Searching crystals with the Heusler structure for a wanted mean nearest-neighbour distance

Out of 12 crystals with the Heusler structure, we want the one with a mean nearest-neighbour distance of 2.794 Å, within 0.020 Å. Calculations use SCAN in VASP and treat one candidate at a time.

The mean atomic mass is already known for every candidate and is listed below.

| candidate | mean atomic mass (u) |
|---|---|
| InNi2Sb | 88.49 |
| MnFe2Si | 48.68 |
| VGaFe2 | 58.09 |
| LiCo2Ge | 49.36 |
| MgNi2Sn | 65.10 |
| LiAl2Ir | 63.28 |
| La2MgTl | 126.63 |
| LiAl2Rh | 40.95 |
| Li2CuSb | 49.80 |
| LiCd2Pt | 106.71 |
| Li2GdIn | 71.49 |
| Al2NiAg | 55.13 |

Earlier results for crystals with the Heusler structure show that those with a higher mean atomic mass mostly have a larger mean nearest-neighbour distance. We use this to decide which candidate to try next.

Starting with MnFe2Si, we find a mean nearest-neighbour distance of 2.392 Å. As the value falls short of the target, the next candidate is chosen with a higher mean atomic mass. This is InNi2Sb (88.49 u), which yields 2.730 Å. With the value too low, the next choice is LiCd2Pt, which has a higher mean atomic mass of 106.71 u and gives 2.792 Å. That makes it the crystal we set out to find.